Screening point defects in crystals that contain silver by maximum gap near the Fermi level

A maximum gap near the Fermi level of 2.084 eV, within 0.100 eV, is wanted from one of 13 point defects in crystals that contain silver. Calculations with HSE06 in VASP test the candidates one after another.

Earlier calculations give the change in volume per atom of each candidate:

\begin{tabular}{lrrr}
\hline
candidate & crystal structure & defect & change in volume (\%) \\
\hline
Mg2AlAgTe4 & I-42m & Sb-doped, cell of 40 atoms & 0.1 \\
AlAgO2 & P6\_3/mmc & In-doped, cell of 32 atoms & 4.2 \\
AlAgS2 & I-42d & Sb-doped, cell of 32 atoms & 2.4 \\
InAgSe2 & I-42d & P-doped, cell of 40 atoms & -0.9 \\
CuAgHgGeTe4 & I-4 & Na-doped, cell of 40 atoms & 1.4 \\
AgGaS2 & I-42d & 25\% In & 3.5 \\
Mg2AlAgS4 & I-42m & Fe-doped, cell of 64 atoms & -0.3 \\
Ga2CuAgTe2Se2 & C2 & I-doped, cell of 40 atoms & 1.4 \\
AgInTe2 & P-4m2 & Ga-doped, cell of 32 atoms & -1.3 \\
VAg3Te4 & P-43m & 25\% Bi & -1.4 \\
Ag2HgSiTe2Se2 & C2 & Cu-doped, cell of 32 atoms & -2.1 \\
AgCSN & Pnnm & 25\% Se & 3.0 \\
InAgO2 & R-3m & Hg-doped, cell of 28 atoms & 1.2 \\
\hline
\end{tabular}

For point defects in crystals that contain silver, earlier results show that a larger change in volume per atom mostly goes with a larger maximum gap near the Fermi level. This guides the choice. The first calculation, for Sb-doped AlAgS2, gives a maximum gap near the Fermi level of 1.050 eV. The value is too low. Next comes AgGaS2 with 25% In, whose change in volume per atom is larger, at 3.5 %. It gives 2.066 eV. The target was 2.084 eV, and this crystal meets it. We stop after two runs.